I went looking among 14 crystals that contain hafnium for one with a minimum direct gap of 4.6 eV (tolerance 0.2 eV), running GPAW 26.7.0 with local orbitals with LDA on one candidate after another. The atomic positions and cells were taken from a prior PBE+D3(BJ) relaxation. The mean atomic mass is already known for every candidate, and I list it below.

```
candidate         mean atomic mass (u)
HfBr2F2 (Cmmm)                    75.3
Hf2TiS6 (C2/m)                    66.4
HfTiI8 (P2)                      124.2
HfSeS (P2_1/m)                    96.5
HfTiBr8 (P2)                      86.6
HfSeS (C2/m)                      96.5
HfTiF8 (P2)                       37.8
Hf3SeS5 (P3m1)                    86.1
HfSeS (Cm)                        96.5
ZrHfSeS3 (P3m1)                   74.1
HfTiCl8 (P2)                      51.0
HfO2 (CdI2 type)                  70.2
HfS2 (CdI2 type)                  80.9
ZrHfSn2S8 (P3m1)                  63.6
```

Among crystals that contain hafnium, a higher mean atomic mass has mostly gone with a smaller minimum direct gap in earlier results. I let that steer which candidate to try.

1. The first crystal I calculated was HfSeS (C2/m), which gave 0.3 eV.
2. As the last result was too low, the search moved to a lower mean atomic mass and took HfTiCl8 (51.0 u), giving 2.3 eV.
3. Too low. Next I took HfTiF8, whose mean atomic mass is lower (37.8 u), and got 4.6 eV.

So this is the crystal I was looking for, and I stopped after three runs.